# Matching a target formation energy within crystals of four elements

Among 9 crystals of four elements, we look for one with a formation energy of −1.7969 eV/atom within 0.0600 eV/atom, calculating candidates one at a time with PBEsol+D3(BJ) in SIESTA. The volume per atom of each candidate, known from earlier calculations, is listed below.

```
candidate,volume per atom (Å³)
AlIn4Sb2As3 (Cm),28.997
ZnCdAsI (P3m1),27.735
Cd2HgSeS2 (Cm),25.012
Al3In2Sb2As3 (Cm),27.004
K2LiBiCl6 (P4/mmm),28.822
Zn3HgTe2Se2 (P3m1),26.645
NaZnHBr2 (Pmmm),18.789
GaH3NF3 (Aem2),8.743
SiGeSn2O8 (Pmmm),10.625
```

For crystals of four elements, earlier results indicate that the formation energy is mostly higher where the volume per atom is larger. This guides the choice.

ZnCdAsI comes first and gives −0.2318 eV/atom. The value exceeds the target, so SiGeSn2O8, with a smaller volume per atom of 10.625 Å³, comes next and gives −1.8342 eV/atom. This is the crystal sought, and the search ends.